**Adjusting biaxial strain in its plane to reach a target film height in Sn4Se3S5 (single layer)**

Target for this search: a film height of 3.324 Å for Sn4Se3S5 (single layer), within 0.008 Å, set by choosing the biaxial strain in its plane. The runs are done with PBEsol in VASP 6.6.1. The available settings are 0, +1.2, +2.4 and +4.8 %, and runs at settings in between are not possible.

Starting at 0 %, the calculation gives 3.380 Å. Starting from an end setting gave a result that is too high. The search therefore proceeds in the one direction left open, to +1.2 %, where the result is 3.341 Å. That step went the right way but not far enough, so the next run is at +4.8 %. It gives 3.228 Å. With the target between the values at +1.2 % and +4.8 %, a run at +2.4 % follows, giving 3.302 Å. Neither +1.2 % nor +2.4 % is close enough, although these neighbouring settings give results on either side of 3.324 Å. Of the two, +1.2 % is closer, at 3.341 Å. A linear estimate between them reaches the target at roughly +1.7 %.